**Determination of the pressure at which TiSi5N8 (I-4) attains a specified lattice parameter c**

Calculations with GFN1-xTB in tblite are carried out at several values of the pressure until the lattice parameter c of TiSi5N8 (I-4) lies within 0.006 Å of 6.600 Å. Runs can be performed only at 0, 3, 6 and 9 GPa.

The first calculation, at 0 GPa, yields 6.649 Å. The search has so far produced a value that is too high. Because pressure usually shortens the lattice parameters, it proceeds to 3 GPa, where the result is 6.614 Å. Since the last step helped but fell short, the setting is taken further, to 6 GPa, where the result is 6.583 Å. No available setting meets the target. Settings 3 GPa and 6 GPa are adjacent and bracket 6.600 Å, yet both miss it by more than the tolerance. The nearer result, 6.614 Å, comes from 3 GPa, and a straight line between the two results crosses the target at roughly 4.4 GPa.